# Ca6GeSnO2 (P4/mmm): adjusting the biaxial strain in the (001) plane to reach a set mean nearest-neighbour distance

Suppose we need Ca6GeSnO2 (P4/mmm) with a mean nearest-neighbour distance of 2.5992 Å, within 0.0010 Å. Which biaxial strain in the (001) plane achieves this? Calculations with SevenNet-l3i5 in SevenNet will tell. Calculations are available only at the following settings: -1.2, 0, +1.2 and +2.4 %.

At 0 %, the first result is 2.5943 Å. The value so far is too low. Because stretching a crystal usually moves its atoms apart, the next setting should lie on the side this indicates, so we try +2.4 %. It gives 2.6043 Å. The linear estimate from the last two runs is about +1.2 %. Taking the nearest setting, +1.2 %, we find 2.5997 Å. Here the result meets the target within the tolerance, and the search is complete after three runs.